Adjusting the share of O replaced by S to set the mean nearest-neighbour distance of MgHg3O4 (P3m1)

The aim here is to find the share of O replaced by S at which MgHg3O4 (P3m1) has a mean nearest-neighbour distance of 2.1094 Å, to within 0.0200 Å, using PBEsol in the unnamed code. We can run calculations at 0, 25, 50, 75 and 100 %, and at no other settings.

Our first run is at 25 % and gives 2.1955 Å. Since the result is too high and the direction is not yet known, a second run at 0 % is needed. It yields 2.0990 Å. With the result inside the tolerance around the target of 2.1094 Å, the search is complete. Interpolated between the runs, the exact target of 2.1094 Å falls at approximately 2.7 %.